MgCO3 (R-3c): finding the biaxial strain in the (0001) plane that gives the wanted c-axis lattice thermal conductivity at 300 K

The question here is which biaxial strain in the (0001) plane gives MgCO3 (R-3c) a c-axis lattice thermal conductivity at 300 K of 15.28 W/(m K), within 0.10 W/(m K). I calculated it with PBEsol in VASP. The only settings available for runs are -1, -0.5, 0, +0.5 and +1 %.

First run: 0 %, result 15.99 W/(m K).

Since the result is too high and I could not yet tell which way to move, I tried -1 %: 17.00 W/(m K).

From a linear estimate over the last two runs, the target should be near +0.70 %. The nearest setting I can use is +0.5 %: 15.35 W/(m K).

This lies within the tolerance, which ends the search after three runs.

The table below lists every run from this page in the order they were done.

```json
[
  {"strain (%)": 0, "c-axis lattice thermal conductivity at 300 K (W/(m K))": 15.99},
  {"strain (%)": -1, "c-axis lattice thermal conductivity at 300 K (W/(m K))": 17.00},
  {"strain (%)": 0.5, "c-axis lattice thermal conductivity at 300 K (W/(m K))": 15.35}
]
```